Goal: a mean nearest-neighbour distance of 2.391 Å for Co4Ni3Cu (Pmmm), within 0.001 Å, by varying the pressure. All runs use LDA in VASP. The available settings are 0, 2, 4 and 6 GPa. Runs at other settings are not possible.

Starting at 0 GPa, the result is 2.397 Å.

With the value too high, the search moves toward 4 GPa because pressure usually brings the atoms closer together. That run gives 2.385 Å.

The linear estimate from the last two runs is about 2.0 GPa. The next run uses the nearest available setting, 2 GPa, and gives 2.391 Å.

The result lies within the tolerance of the target, and the search stops after three runs.

All runs from the steps above are collected here in the order of execution.

| pressure (GPa) | mean nearest-neighbour distance (Å) |
|---|---|
| 0 | 2.397 |
| 4 | 2.385 |
| 2 | 2.391 |